At what pressure does the volume per atom of TiAl3CuPt (Amm2) come to 14.29 Å³, within 0.03 Å³? To answer this, we carried out PET-MAD-S 1.6 calculations with UPET. The setting can take only the values 0, 1.5, 3 and 6 GPa, and no other values were available for the calculations.

We started at 0 GPa, which gives 14.48 Å³.

Our value is too high. We know that pressure lowers the volume per atom, so the next setting to try is 1.5 GPa, and it yields 14.31 Å³. This value is close enough to the target of 14.29 Å³, and no further runs are needed.